Task: among 15 crystals that contain rhodium, find one with a phonon-limited resistivity at 300 K of 8.6 μΩ cm ± 0.4 μΩ cm. Each candidate is calculated separately with PBEsol in the unnamed code.

The candidates and their Fermi velocities, as obtained in earlier calculations:

| candidate | structure | mean Fermi velocity (×10⁵ m/s) |
|---|---|---|
| CuRh3 | P-6m2 | 3.2 |
| Rh2Ir | Immm | 5.0 |
| RhIrWMo | Pmmm | 7.1 |
| PtRh3 | I4/mmm | 4.1 |
| PtRhMo2 | P4mm | 4.9 |
| PtRh | P4/nmm | 3.5 |
| RhRu | P-3m1 | 4.6 |
| RhW | P4/mmm | 7.6 |
| AlCuRh2 | Pmm2 | 4.5 |
| RhIr | R-3m | 6.2 |
| Al2RhIr | P3m1 | 4.5 |
| Al2RhRu | Heusler | 7.9 |
| CoCuRhMo | I-4m2 | 3.0 |
| NbCo2Rh | P4/mmm | 3.2 |
| CuRh | P3m1 | 3.4 |

The Fermi velocity serves as a guide here, since earlier results for crystals that contain rhodium show that a higher Fermi velocity mostly comes with a lower phonon-limited resistivity at 300 K. We start with CuRh3 and obtain 13.1 μΩ cm. The value exceeds the target, so the next candidate has a higher Fermi velocity. AlCuRh2, at 4.5 ×10⁵ m/s, gives 10.2 μΩ cm. Linear estimate: Fermi velocity ≈ 5.2 ×10⁵ m/s. Closest remaining candidate: Rh2Ir, at 5.0 ×10⁵ m/s. Result: 6.1 μΩ cm. A straight line through the last two results puts the target at a Fermi velocity of about 4.7 ×10⁵ m/s. Nearest among the rest is RhRu (4.6 ×10⁵ m/s), which gives 8.8 μΩ cm. This is the crystal that was looked for. Total: four runs.